Our task is to find the share of Se replaced by Te at which GeSn2Se6 (single layer) has a mean nearest-neighbour distance of 2.77 Å, within 0.01 Å. Calculations with r2SCAN, run in VASP, will answer it. The choice is restricted to 0, 16.7, 66.7, 83.3 and 100 %, since these are the only settings at which a run can be made.

The search opens with a run at 100 %, which gives 2.88 Å. Starting at an end of the range gave a value that was too high. That leaves a single direction to search in, and the next choice is 66.7 %. It yields 2.77 Å. This result lies within the tolerance, which completes the search.